The aim here is to find at which biaxial strain in the (0001) plane the isotopically pure lattice thermal conductivity at 300 K of AlN (wurtzite) comes to 366 W/(m K), within 6 W/(m K). I answer this with PBEsol calculations in GPAW. Calculations can be carried out only at the following settings: -2, -1, 0, +1 and +2 %.

The first run, at 0 %, gave 311 W/(m K). With the result below the target and no direction yet known, I tried +2 % next, which gave 253 W/(m K). The last two runs, joined by a straight line, point to about -1.9 %. At -2 %, the closest available setting, I obtained 364 W/(m K). The result agrees with the target within the tolerance, and the search was complete after three runs.

The complete sequence of runs described above is listed in the following table.

\begin{tabular}{lr}
\hline
strain (\%) & lattice thermal conductivity at 300 K, single isotopes (W/(m K)) \\
\hline
0 & 311 \\
2 & 253 \\
-2 & 364 \\
\hline
\end{tabular}